Target mean nearest-neighbour distance for VN (NiAs type): search over biaxial strain in the (0001) plane

The aim is to find the biaxial strain in the (0001) plane at which the mean nearest-neighbour distance of VN (NiAs type) reaches 2.0277 Å, within 0.0008 Å. This is determined by calculations with PBEsol in Quantum ESPRESSO. Runs can be performed at -1, -0.5, 0, +0.5 and +1 %, and at no other setting.

At +1 %, the first run yields 2.0406 Å. It is known that stretching a crystal usually moves its atoms apart. As the value was too high, the search moved to 0 %, and the result was 2.0320 Å. Linear estimation from the last two runs places the target near -0.50 %. The closest available setting, -0.5 %, gives 2.0279 Å. The deviation from the target is within the tolerance. The search therefore ends.